## Matching a wanted density within crystals that contain silicon

AM05 calculations in VASP 6.6.1, one candidate at a time, seek a density of 5.53 g/cm³ (within 0.10 g/cm³) among 10 crystals that contain silicon.

Each candidate's mean atomic mass is known beforehand and listed below.

```
candidate    structure  mean atomic mass (u)
CaNi2Si2        I4/mmm                    43
SiSnAs2          I-42d                    74
NbMoSiC           P3m1                    57
TiNiSi2         Pmn2_1                    41
Ta3Co3Si2Ge        P-6                    94
ZrSiGe2O8         Cmmm                    33
NbNi2Si2        I4/mmm                    53
Si3GeO8             C2                    24
Pd3RuSi8         Pm-3m                    54
FeRuSi4         P4/mmm                    45
```

Among crystals that contain silicon, those with a higher mean atomic mass have mostly had a higher density in earlier results, and the choice of candidates follows this.

Starting with CaNi2Si2 gives 4.77 g/cm³. This is too low, so a crystal with a higher mean atomic mass comes next: NbNi2Si2, with 53 u. It gives 7.00 g/cm³. A linear estimate from the last two results places the target near a mean atomic mass of 46 u. The closest remaining candidate is FeRuSi4, at 45 u, giving 5.49 g/cm³. The result is within the tolerance, and this crystal is the one sought.